# The strain along [0001] under uniaxial stress at which Li8PbO6 (R-3) reaches the density I was after

For Li8PbO6 (R-3), I searched for the strain along [0001] under uniaxial stress that sets its density to 4.384 g/cm³, within 0.004 g/cm³, using SevenNet-0+D3(BJ) in SevenNet 0.13.0. I could only run the calculations at -1.6, -0.8, 0, +0.8 and +1.6 %, so the answer has to come from those settings.

I started at 0 % and got 4.401 g/cm³. So far the value was too high. It is well established that stretching a crystal usually lowers its density, so the next setting to try was +1.6 %, and it gave 4.361 g/cm³. The linear estimate from the last two runs is about +0.68 %. The nearest setting I can use is +0.8 %, which gives 4.382 g/cm³. This falls within the tolerance, and I stopped there.